Finding the biaxial strain in the (100) plane that gives Cu2P2O7 (C2/m) a target density

The target here is a density of 4.06 g/cm³ for Cu2P2O7 (C2/m), accepted within 0.01 g/cm³. Runs at different values of the biaxial strain in the (100) plane are calculated with PBEsol in VASP until one meets it. Only the settings -1, -0.5, 0, +0.5 and +1 % can be computed.

Starting at 0 %, the calculation returns 4.10 g/cm³. The next setting follows from the fact that stretching a crystal usually lowers its density. Since the value so far is too high, the run is made at +0.5 %, and the result is 4.08 g/cm³. A straight line through the last two runs reaches the target at about +1.00 %. The nearest available setting is +1 %, which gives 4.05 g/cm³. The search is complete after three runs, because this value is within the tolerance.